Using UPET 0.3.1 with PET-MAD-S 1.6, a series of runs is made to locate the strain along [100] under uniaxial stress at which the transverse strain of HfO2 (Pca2_1) matches -0.22 % to within 0.04 %. Runs may be carried out at -2, -1, +1 and +2 %, and at no other settings.

The search begins at -2 %, where the value is 0.49 %. It is known that a crystal that is stretched in one direction usually shrinks across it. With the present value too high, the search therefore moves to -1 %, which returns 0.24 %. On a linear estimate from the two most recent runs, the target lies near +0.8 %. A run at +1 %, the nearest available setting, gives -0.21 %. The result is within tolerance, which concludes the search.